I looked for the biaxial strain in the (0001) plane at which the minimum direct gap of GaIn3Se3S (P3m1) comes to 0.65 eV, within 0.03 eV, using r2SCAN+D3(BJ) in GPAW. The geometries come from a prior relaxation with PBE+D3(BJ). Runs are possible only at -1.6, -0.8, 0, +0.8 and +1.6 %.

I started at 0 %, which gives 0.80 eV. Too high. One point does not tell which way to move, so the next run is at +0.8 % and gives 0.65 eV. This meets the target of 0.65 eV within the tolerance, and the search stops after two runs.